Among 11 germanium vacancies, one with a defect formation energy of 11.15 eV (tolerance 0.40 eV) is sought. The defect formation energy is calculated candidate by candidate using PBE in the unnamed plane-wave code.

Earlier calculations give the following outward shift of the neighbours for the candidates:

| candidate | crystal structure | defect | mean outward shift of neighbours (Å) |
|---|---|---|---|
| GeSnO4 | Cmmm | Ge vacancy, cell of 23 atoms | 0.2 |
| Ge3N4 | P6_3/m | Ge vacancy, cell of 27 atoms | 0.0 |
| WMoSi2Ge2 | Cmmm | Ge vacancy, cell of 35 atoms | -0.1 |
| SiGe4Sn3 | P3m1 | Ge vacancy (site 3 of 4), cell of 31 atoms | -0.3 |
| GaAuGeTe4 | I-4 | Ge vacancy, cell of 34 atoms | -0.2 |
| GeS | – | Ge vacancy, sheet, cell of 31 atoms | 0.1 |
| SiGe3 | Cm | Ge vacancy (site 8 of 9), cell of 35 atoms | -0.2 |
| Ge5Sn3 | Amm2 | Ge vacancy (site 3 of 4), cell of 31 atoms | -0.4 |
| In2Ge2O7 | Fd-3m | Ge vacancy, cell of 43 atoms | 0.2 |
| GePb3C2 | P3m1 | Ge vacancy, cell of 23 atoms | -0.3 |
| GeSn | Pmma | Ge vacancy, cell of 31 atoms | -0.5 |

Earlier results for germanium vacancies show that those with a larger outward shift of the neighbours mostly have a higher defect formation energy, which guides the choice of candidate.

1. The search starts with the Ge vacancy in GeSn, which gives 1.44 eV.
2. As the result is too low, the search moves to a larger outward shift of the neighbours, choosing the Ge vacancy in GeS (0.1 Å). This gives 1.23 eV.
3. The result for the Ge vacancy in GeS moved away from the target, against the rule of thumb, so the outward shift of the neighbours is not all that counts. As the result is too low, the search moves to a larger outward shift of the neighbours, choosing the Ge vacancy in GeSnO4 (0.2 Å). This gives 10.89 eV.

The search is complete after three runs, as this is the crystal sought.